We searched among 9 films with (100) faces for one with an electron affinity of 4.1 eV, within 0.1 eV, calculating the electron affinity of one candidate at a time with PBEsol in Quantum ESPRESSO.

The table below lists the band gap of each candidate, taken from earlier calculations.

| candidate | crystal structure | film | band gap (eV) |
|---|---|---|---|
| BaCaZr2O6(100) | Imm2 | 5.8 Å | 3.473 |
| Ga2In3P5(100) | I-4m2 | 8.0 Å | 1.105 |
| GaIn4As4P(100) | I-4m2 | 4.2 Å | 1.166 |
| Y2O3(100) | C2/m | 4.5 Å | 3.149 |
| KCdSb(100) | P4/nmm | 9.6 Å | 0.416 |
| Ga2InP3(100) | Imm2 | 7.9 Å | 1.195 |
| ZnGeN2(100) | Pna2_1 | 10.9 Å | 1.142 |
| RbAuS(100) | Cmcm | 16.5 Å | 1.820 |
| Al2Ga2P3Cl3(100) | C2 | 20.5 Å | 1.153 |

For films with (100) faces, earlier results indicated that a larger band gap mostly went with a smaller electron affinity. We used this to choose among the candidates. For the first candidate, ZnGeN2(100), the calculation gave 4.4 eV. The last value exceeded the target, so Ga2InP3(100), with its larger band gap of 1.195 eV, was calculated next, giving 4.1 eV. With the value inside the tolerance around the target of 4.1 eV, this crystal was the answer, found after two runs.